We seek the biaxial strain in the (0001) plane at which NiAs (NiAs type) attains a density of states near the Fermi level of 0.617 states/eV per atom, within 0.005 states/eV per atom, using PBEsol calculations in VASP 6.6.1. Calculations are, however, available only at -2, -1, 0, +1 and +2 %, so the answer must be drawn from these settings alone.

We begin at 0 %, which gives 0.562 states/eV per atom. The value falls short of the target. Since one run alone does not reveal the direction of change, a further calculation is performed at -1 %, yielding 0.532 states/eV per atom. On a linear estimate, the target should be met at approximately +1.8 %. The closest setting on offer is +2 %, and there the result is 0.619 states/eV per atom. This falls within the tolerance, and the search concludes after three runs.